The question considered here is which of 12 crystals of space group Cm has a band gap of 1.3 eV, within 0.1 eV. The band gap is calculated for one candidate at a time with HSE06 in VASP. Previous calculations have established the volume per atom of all candidates. The values are collected in the table that follows.

\begin{tabular}{lr}
\hline
candidate & volume per atom (Å³) \\
\hline
InBiO3 & 16.412 \\
Ag2HgSiTe3Se & 30.280 \\
Mg2TeS & 27.642 \\
GaBiO3 & 13.180 \\
LaY2Sc3O9 & 12.875 \\
Ag2HgSiTeSe2O & 25.499 \\
AlBiO3 & 11.939 \\
Al2GaCd3As3Se3 & 25.517 \\
Cd4Te2SeS & 31.103 \\
Cu2HgSnSe3S & 24.019 \\
Zr2Hf2SeS7 & 23.664 \\
B2SbAs & 15.665 \\
\hline
\end{tabular}

Within crystals of space group Cm, earlier calculations show that a smaller band gap mostly accompanies a larger volume per atom. Candidates are chosen with this in mind.

The first candidate is Al2GaCd3As3Se3, for which the band gap comes out as 1.7 eV.

The value lies above the target. The search therefore turns to Mg2TeS, whose volume per atom of 27.642 Å³ is larger, and obtains 2.8 eV.

The result for Mg2TeS moved away from the target, contrary to the rule of thumb. The volume per atom is therefore not the only factor, and the search continues. A larger volume per atom is called for, as the last value was too high. For Cd4Te2SeS, with a volume per atom of 31.103 Å³, the calculation gives 1.3 eV.

This crystal is the one sought, and the search concludes after three runs.